The target is a minimum direct gap of 0.390 eV for Al2SbAs (P3m1), with a tolerance of 0.010 eV. The setting varied is biaxial strain in the (0001) plane, and each point is calculated with PBE in Quantum ESPRESSO. The calculations start from structures that had already been relaxed with PBEsol. The accessible settings are limited to -2, -1, 0, +1 and +2 %.

The first run, at 0 %, gives 0.332 eV. This is too low, and one run does not show which way to go. A second run at −2 % gives 0.439 eV.

A linear estimate from the last two points gives about −1.1 %. The closest setting available, −1 %, gives 0.392 eV. The tolerance is met, and the search concludes.